The aim here is a density of states near the Fermi level of 0.796 states/eV per atom for NbMo (Cmmm), accurate to 0.020 states/eV per atom, and the setting to vary is the thickness of a film with (010) faces. All runs use AM05 in SIESTA. The geometry of each crystal comes from an earlier relaxation with PBE. It is worth stating the constraint explicitly: the only settings available for runs are 6.9, 9.2, 11.5 and 13.8 Å.

The first calculation is done at 9.2 Å. It gives 0.892 states/eV per atom. The value is above the target. With a single point the direction is not yet known, so a second run follows at 13.8 Å. It gives 0.794 states/eV per atom. The result is close enough to the target of 0.796 states/eV per atom, and no further runs are needed.